The question is at which biaxial strain in the (001) plane the density of CrPbO4 (Cmmm) reaches 7.240 g/cm³, within 0.009 g/cm³. Calculations with SevenNet-l3i5 in SevenNet answer it. Runs are available only at -1, -0.5, 0, +0.5 and +1 %.

The first setting is 0 %. It gives 7.331 g/cm³. So far the result is too high. Because stretching a crystal usually lowers its density, the search moved to +0.5 %. That run gave 7.284 g/cm³. The last two runs, joined by a straight line, point to about +0.97 %. The next run is at +1 %, the nearest setting. It gives 7.237 g/cm³. The search finished after three runs. The last result is within the tolerance.